I am searching 11 crystals that contain magnesium for a bulk modulus of 45.50 GPa, within 3.00 GPa, calculating one candidate at a time with PET-OMat-S in UPET.

Listing the mean nearest-neighbour distance of each candidate, taken from calculations done before:

| candidate | structure | mean nearest-neighbour distance (Å) |
|---|---|---|
| MgCd5Se4S2 | P3m1 | 2.6150 |
| MgCo4NiO8 | F-43m | 1.9299 |
| Mg3HgGe2Se8 | C2 | 2.4742 |
| MgVAs2 | P6_3/mmc | 2.5911 |
| MgAl4As4Se | R3m | 2.4850 |
| MgCd4Se5 | R3m | 2.6591 |
| Mg14ZnIn | Amm2 | 3.1188 |
| Mg4Te2SeS | P3m1 | 2.6175 |
| MgGePb2N4 | Ama2 | 2.0369 |
| MgI2 | P6_3/mmc | 2.8669 |
| Mg2HgTe2Se | I-4m2 | 2.7332 |

For crystals that contain magnesium, earlier results suggest that when the mean nearest-neighbour distance is larger, the bulk modulus is mostly lower. That guides my next pick.

First run: MgI2, with a bulk modulus of 21.02 GPa. That is too low, so next is a crystal with a smaller mean nearest-neighbour distance: Mg2HgTe2Se, at 2.7332 Å. It gives 36.93 GPa. By a straight line through the last two points, the target lies at a mean nearest-neighbour distance of about 2.6612 Å. Of the candidates left, MgCd4Se5 is closest with 2.6591 Å. It gives 44.71 GPa. This is within tolerance, so the search ends here after three runs.